We searched 8 crystals that contain sodium for a crystal whose band gap on the k-point mesh equals 1.14 eV to within 0.03 eV, calculating one candidate at a time with PBE+U in VASP 6.6.1. Gaps under 0.1 eV are given as zero. The table below gives the formation energy for each candidate, as obtained in previous calculations.

| candidate | structure | formation energy (eV/atom) |
|---|---|---|
| NaFeS2O8 | P-3m1 | -1.92 |
| Na4Ti3Cr2O12 | P1 | -2.67 |
| NaLiCo2O3 | P2_12_12_1 | -1.51 |
| Na4Li2Mn3O6 | C2/c | -1.81 |
| Na2V3SbO8 | C2/m | -2.31 |
| Na3Fe2O4 | Cmcm | -1.59 |
| NaLi2MnF6 | P2_1/c | -3.01 |
| Na6TiV2F18 | P-3m1 | -3.21 |

Earlier results for crystals that contain sodium had shown a tendency for those with a higher formation energy to have a smaller band gap on the k-point mesh, and the search made use of this.

The initial candidate, Na3Fe2O4, gave a band gap on the k-point mesh of 0.55 eV. As the last result was too low, the search moved to a lower formation energy and took Na2V3SbO8 (-2.31 eV/atom), giving 1.69 eV. A linear estimate from the two most recent results put the target near a formation energy of -1.96 eV/atom. The closest remaining candidate was NaFeS2O8, with -1.92 eV/atom, which yielded 1.87 eV. Contrary to the expected trend, NaFeS2O8 gave a value further from the target, which showed that the formation energy was not the sole factor. The search was continued. Since the value exceeded the target, the next candidate had a higher formation energy. This was Na4Li2Mn3O6 (-1.81 eV/atom), which gave 1.15 eV. With this result, the crystal that was looked for had been found.